The question is at which strain along [001] under uniaxial stress the band gap of B4AsP3 (I-42m) reaches 1.636 eV, within 0.030 eV. We answer it with GFN1-xTB calculations in tblite 0.8.0. Keep in mind that the calculations are available at -3, -2, -1 and 0 % and at no other settings.

A first calculation at 0 % returns 1.838 eV. Starting from an extreme setting, the first result was too high. Settings on that side are exhausted by definition, so we move inward to -1 %. The result there is 1.693 eV.

Right direction, not far enough. At -2 %, further along, we get 1.544 eV. Neither -2 % nor -1 % gives a result within the tolerance, although the target of 1.636 eV falls between them and no setting lies in between. The nearer one is -1 %, with 1.693 eV. Linear interpolation suggests the target would be reached at about -1.4 %.